The share of Na replaced by Li is to be found at which NaBr (rock salt) has a transverse speed of sound of 1.974 km/s, within 0.010 km/s. Calculations are done with PET-OMAD-S in UPET. No settings other than 0, 25, 75 and 100 % are available for runs.

At 100 %, the first result is 2.287 km/s. An extreme setting was used first and produced a result above the target. Only one side of the range is left to search. 25 % gave 2.003 km/s. Not far enough yet. Continuing in the same direction, the run at 0 % gives 1.940 km/s. A target of 1.974 km/s falls between the results of the adjacent settings 0 % and 25 %. Both miss the tolerance. The best available is 25 %, at 2.003 km/s. The target is reached at about 13 % on a straight line between the two results.